# Finding the biaxial strain in the (0001) plane that gives Rb6CuAuO2 (P-6m2) a set minimum direct gap

VASP 6.6.1 calculations with PBEsol guide the search. The target is a minimum direct gap of 1.01 eV for Rb6CuAuO2 (P-6m2), within 0.01 eV. We vary the biaxial strain in the (0001) plane. We can run the calculation only at 0, +1.2, +2.4 and +3.6 %.

We begin with 0 %. This gives 1.06 eV. The first run used a setting at one end of the range and gave a value that is too high. Only settings on one side remain. The next run therefore uses +1.2 %, which gives 1.02 eV. That is close enough to 1.01 eV, and we stop here after two runs.